Finding the biaxial strain in the (010) plane that gives Si2N2O (Cmc2_1) a chosen density

We want to know at which biaxial strain in the (010) plane the density of Si2N2O (Cmc2_1) reaches 2.73 g/cm³, within 0.01 g/cm³. We answer this with PBEsol calculations in VASP 6.6.1. Runs are available at -1.2, 0, +1.2 and +2.4 % and at no other settings.

The first run, at 0 %, gives 2.77 g/cm³.

The value obtained so far is too high. Since stretching a crystal usually lowers its density, the next run uses +2.4 %, which gives 2.68 g/cm³.

At +1.2 %, the available setting closest to the linear estimate of +1.1 % from the last two runs, the result is 2.72 g/cm³.

With this result inside the tolerance, we stop after three runs.